We seek, among 9 crystals that contain platinum, a crystal whose net spin moment per atom is 0.481 μB, to within 0.070 μB. Candidates are calculated one after another with optB88-vdW in SIESTA. The structures used here come from an earlier relaxation with PBE. The table below lists the density of states near the Fermi level of each candidate, as known from earlier calculations.

```json
[
  {"candidate": "Ni3Pt (P2/m)", "DOS within 0.2 eV of the Fermi level (states/eV per atom)": 1.41},
  {"candidate": "Fe7Pt (Cmmm)", "DOS within 0.2 eV of the Fermi level (states/eV per atom)": 0.90},
  {"candidate": "MnCo2Pt (P4mm)", "DOS within 0.2 eV of the Fermi level (states/eV per atom)": 1.23},
  {"candidate": "Fe3Pt (P2/m)", "DOS within 0.2 eV of the Fermi level (states/eV per atom)": 0.73},
  {"candidate": "NiPt (R-3m)", "DOS within 0.2 eV of the Fermi level (states/eV per atom)": 1.52},
  {"candidate": "FePt3 (Cu3Au type)", "DOS within 0.2 eV of the Fermi level (states/eV per atom)": 1.10},
  {"candidate": "Ni5Pt (P2/m)", "DOS within 0.2 eV of the Fermi level (states/eV per atom)": 1.68},
  {"candidate": "Co2Ni2PdPt3 (Pmm2)", "DOS within 0.2 eV of the Fermi level (states/eV per atom)": 1.46},
  {"candidate": "CoPt (R-3m)", "DOS within 0.2 eV of the Fermi level (states/eV per atom)": 1.12}
]
```

Among crystals that contain platinum, a higher density of states near the Fermi level has in earlier results mostly gone together with a smaller net spin moment per atom. The search draws on this tendency. A first calculation for FePt3 gives a net spin moment per atom of 1.053 μB. This is too high, so a crystal with a higher density of states near the Fermi level comes next. It is Ni3Pt, with a density of states near the Fermi level of 1.41 states/eV per atom, and it gives 0.518 μB. With 0.518 μB, Ni3Pt lies within the tolerance. The search ends after two runs.